# A search among crystals that contain selenium for a given minimum direct gap

This section reports on a search among 10 crystals that contain selenium for one with a minimum direct gap of 3.037 eV, with a tolerance of 0.100 eV. Each candidate is calculated in turn with WC in GPAW 26.7.0. Prior to these calculations, the crystal structures had been relaxed with r2SCAN.

The mean atomic mass of each candidate is already known and is listed in the following table.

| candidate | structure | mean atomic mass (u) |
|---|---|---|
| NaHSeO4 | P2_1/c | 24 |
| Rb2PbSeSO6 | R-3m | 53 |
| ScAl2GaSe6 | R3 | 64 |
| Cd2Pb2Te3Se | P3m1 | 138 |
| Rb2CdSeSO6 | R-3m | 45 |
| MgHgTeSe | R3m | 108 |
| CdSe | wurtzite | 96 |
| ZrSnPb2Se6 | Cm | 110 |
| GaTlSe2 | I4/mcm | 108 |
| MgPbSe2 | R-3m | 97 |

For crystals that contain selenium, a higher mean atomic mass has mostly been accompanied by a smaller minimum direct gap in earlier results. This relation is used to direct the search. The search started from CdSe, for which the calculated minimum direct gap is 0.456 eV. The last result is too low, so a crystal with a lower mean atomic mass was taken next: NaHSeO4, with a mean atomic mass of 24 u. It gave 3.814 eV. The last two results, taken on a straight line, point to a mean atomic mass of approximately 41 u. This is best matched among the remaining crystals by Rb2CdSeSO6, with 45 u. The result was 3.359 eV. From a linear estimate through the last two points, a mean atomic mass of about 60 u is expected to meet the target. ScAl2GaSe6, with 64 u, lies closest, and it gave 0.905 eV. A straight line through the last two results places the target at a mean atomic mass of about 47 u. Of the remaining candidates, Rb2PbSeSO6 comes nearest, at 53 u, and it gave 3.074 eV. This identifies the crystal sought, and no further candidates need to be examined.